# Which of the crystals of space group R3 reaches a given longitudinal speed of sound

The question here is which of 13 crystals of space group R3 reaches a longitudinal speed of sound of 5.30 km/s, within 0.10 km/s. Candidates are calculated one after the other with PET-OMAD-S, using UPET 0.3.1.

Listed below is the volume per atom for each candidate, known from calculations carried out earlier.

| candidate | volume per atom (Å³) |
|---|---|
| ScAlGaInSe6 | 22.6 |
| Sn3TeSe3S2 | 25.9 |
| Co3PdSi4 | 11.3 |
| AlGaIn2S6 | 19.7 |
| Li2NbVO6 | 9.9 |
| Ru4Si3Pb | 14.4 |
| BaSr2Al3Si3H3 | 19.1 |
| Sr3Ga3Si2GeH3 | 18.2 |
| Co3PtSi4 | 11.4 |
| Si13Sn | 20.8 |
| Si3Ge3N8 | 10.4 |
| Ru4Si3Ge | 13.2 |
| Co3NiSi4 | 10.6 |

Within crystals of space group R3, previous results show an opposite trend between the two properties: as the volume per atom increases, the longitudinal speed of sound mostly decreases. The next candidate is chosen with this in mind.

The search begins with Co3NiSi4, which gives 7.37 km/s. The last result is too high, so a crystal with a larger volume per atom is next: Sr3Ga3Si2GeH3, whose volume per atom is 18.2 Å³. It gives 4.66 km/s. Too low, so the next choice is Ru4Si3Pb, whose volume per atom is smaller (14.4 Å³). The result is 5.29 km/s. This is the crystal that was looked for, found after three runs.